This study searches for the pressure that brings the lattice parameter c of Hf3TiO8 (P2/m) to 9.4939 Å, to within 0.0040 Å, using r2SCAN calculations in VASP 6.6.1. Only the settings 0, 1.5, 3 and 6 GPa were available for the runs.

The search begins at 6 GPa, with a result of 9.4281 Å. At this point the result is too low. It is known that pressure usually shortens the lattice parameters. This points the search toward 3 GPa, where the value is 9.4713 Å.

A straight line through the last two runs reaches the target at about 1.4 GPa. The nearest available setting is 1.5 GPa, which gives 9.4941 Å. This meets the target of 9.4939 Å within the tolerance, so the search stops after three runs.